Adjustment of strain along [010] under uniaxial stress to reach a set density for Al4Co2RhRu (Pmm2)

Calculations with PBEsol in VASP were used to find at which strain along [010] under uniaxial stress the density of Al4Co2RhRu (Pmm2) came to 7.307 g/cm³, within 0.005 g/cm³. The runs were restricted to the following settings: -0.8, 0, +0.8 and +1.6 %.

The first run, at 0 %, gave 7.277 g/cm³. -0.8 % was tried next and gave 7.307 g/cm³. It had been chosen because the value was too low and because stretching a crystal usually lowers its density. With this value inside the tolerance, the search was complete after two runs.